Finding a given bulk modulus among crystals that contain oxygen

The bulk modulus of 12 crystals that contain oxygen is calculated one by one with MACE-MPA-0+D3(BJ) (MACE) until one reaches 274 GPa within 4 GPa.

Candidates with their volume per atom, as calculated before:

| candidate | volume per atom (Å³) |
|---|---|
| ZrSiGePbO8 (I-4) | 10.8 |
| Ca2MgHg3O6 (C2/m) | 16.0 |
| ZrAl2PbO6 (P4/mmm) | 10.3 |
| Si3GeO8 (P2/m) | 8.3 |
| La2SeO6 (C2/c) | 14.3 |
| LaYTaNbO8 (C2) | 13.2 |
| Cd2Bi2BrClO4 (Pm) | 19.6 |
| AlIn5WO12 (P1) | 12.1 |
| La4Sc3InO12 (P-1) | 13.5 |
| SrTi2PbO6 (Fm-3m) | 12.2 |
| BaSrZrPdO6 (F-43m) | 13.7 |
| CaLiSiHO4 (P2_1) | 10.8 |

Guide for the search: in earlier results for crystals that contain oxygen, bulk modulus mostly falls as volume per atom rises, a larger volume per atom going with a lower bulk modulus.

Began with BaSrZrPdO6, which gives 144 GPa.

To bring the result up, Si3GeO8 is calculated next, with a smaller volume per atom of 8.3 Å³. It gives 275 GPa.

This crystal fits. No further candidates checked.